### Tuning the volume per atom of GaInP2 (R3m) by strain along [0001] under uniaxial stress

At which strain along [0001] under uniaxial stress does the volume per atom of GaInP2 (R3m) reach 24.283 Å³, within 0.009 Å³? We answered this with calculations using GFN1-xTB in tblite 0.8.0. The available runs are restricted to 0, +0.5, +1 and +1.5 %, and intermediate settings were not computed.

At 0 %, the starting point, the result is 24.117 Å³. Given that stretching a crystal usually gives it more volume, a value that is too low points toward +0.5 %, and the run there gave 24.175 Å³. From a straight line through the two latest points, the target should lie at about +1.43 %. The closest setting, +1.5 %, gives 24.288 Å³. The target, 24.283 Å³, is thus reached within the tolerance after three runs, and the search ends.